The task is to find the pressure at which TiRuBi2O6 (C2/m) has a lattice parameter c of 7.61 Å, within 0.01 Å, using PBEsol in VASP. Calculations are available only at the following settings: 0, 4, 8, 12 and 16 GPa.

At 4 GPa, the first run yields 7.70 Å. The result is too high, and because pressure usually shortens the lattice parameters, the next setting is 8 GPa. It yields 7.65 Å. Drawing a straight line through the last two results puts the target near 11.2 GPa. At 12 GPa, the nearest setting, the value is 7.61 Å. With this value inside the tolerance, the search is complete after three runs.